At which pressure does Al3Cu2Ru5 (P2/m) attain a change in volume per atom of -7.75 %, within 0.30 %? The question was addressed by a series of PW91 calculations in SIESTA 5.4.2. Runs can be carried out at 5, 10, 15 and 20 GPa and at no other settings.

An initial calculation at 15 GPa resulted in -6.04 %. As the result lies above the target and the trend is not yet known, a second point was calculated at 10 GPa, with the result -4.22 %.

A linear estimate from the last two results places the target near 19.7 GPa. The closest available setting is 20 GPa, which gave -7.63 %. This lies within the tolerance, and the search was completed.